The target is a band gap of 1.92 eV, within 0.10 eV, among 9 crystals that contain sulfur. Each candidate is calculated separately with HSEsol in VASP 6.6.1. The structures were relaxed beforehand with PBE.

The candidates and their known mean atomic mass are as follows:

| candidate | mean atomic mass (u) |
|---|---|
| CaMgS2 (R-3m) | 32.13 |
| Cd2SeS (P3m1) | 83.96 |
| Mg2Cd2TeS3 (P3m1) | 62.15 |
| CdS (NiAs type) | 72.23 |
| KYS2 (R-3m) | 48.03 |
| ScTaPb2S6 (Pmma) | 83.27 |
| Ge2Sb2S5 (Cm) | 61.01 |
| TaPbS2 (P6_3/mmc) | 113.07 |
| GaCuS2 (I-42d) | 49.35 |

In earlier results for crystals that contain sulfur, mean atomic mass and band gap mostly move in opposite directions, a higher mean atomic mass coming with lower values of band gap. The next candidate is chosen accordingly.

The first candidate is ScTaPb2S6, with a band gap of 0.99 eV. That is too low, so a crystal with a lower mean atomic mass comes next: Mg2Cd2TeS3, with 62.15 u. It gives 1.05 eV. The value is too low, so GaCuS2 is tried next for its lower mean atomic mass of 49.35 u. It gives 1.89 eV. That meets the target of 1.92 eV, and the search stops after three runs.